Which of 10 crystals that contain arsenic has a formation energy of -0.224 eV/atom, within 0.020 eV/atom? The formation energy is calculated for one candidate at a time, with PET-MAD-S 1.6+D3(BJ) in UPET 0.3.1.

The volume per atom of every candidate is known from earlier calculations. We list them below.

| candidate | volume per atom (Å³) |
|---|---|
| In4Sb3As (P-43m) | 32.7 |
| Cs3Rb2Ca2As3 (Imm2) | 37.2 |
| NbAs (I4_1md) | 17.3 |
| MgZnAsF (P-6m2) | 18.3 |
| In2AsP (R3m) | 26.6 |
| Nb4As3P (C2) | 16.9 |
| Ga3SbAsP (P3m1) | 23.5 |
| Al3As2P (P3m1) | 21.8 |
| Al2GaAs2P (Imm2) | 21.7 |
| Li6SbAs (P4/mmm) | 15.2 |

Earlier results for crystals that contain arsenic show a trend. Those with a larger volume per atom mostly have a higher formation energy. We use this to guide the choice. The first candidate is Al2GaAs2P. Its formation energy comes out at -0.573 eV/atom. The value falls short of the target. In2AsP, whose volume per atom is larger at 26.6 Å³, is calculated next. It gives -0.360 eV/atom. This is under the target. Next is In4Sb3As, with a larger volume per atom of 32.7 Å³. The result is -0.230 eV/atom. This crystal meets the target. The search took three runs.